Goal: find the shear strain between [110] and [001] at which the mean nearest-neighbour distance of InP (zinc blende) reaches 2.5832 Å, within 0.0006 Å. Calculated with GFN1-xTB in tblite. We can compute at 0, +1.2, +2.4 and +3.6 % and at no other settings.

Run 1, at 0 %, gives 2.5872 Å. The value from the first run was too high. That run was already at an end of the available settings. So the search moves to the one side left. Next is +1.2 %, with 2.5831 Å. This meets the target of 2.5832 Å. Done after two runs.